At which biaxial strain in the (0001) plane does the band gap of Na2TaNbO6 (R3) come to 4.773 eV, to within 0.010 eV? We answer this question with HSE06@PBE calculations in GPAW. The structures on which these results rest had been relaxed with r2SCAN beforehand. The admissible settings for a run are -1, 0, +1 and +2 %. No other values can be treated.

At +1 %, the initial run gives 4.606 eV. The result lies below the target. To learn in which direction to move, we make a second run at +2 % and obtain 4.534 eV. From a linear estimate based on the last two runs, the target should be reached at about -1.3 %. The run at -1 %, the nearest possible setting, gives 4.777 eV. The result therefore meets the target within the tolerance. In total, three runs were needed.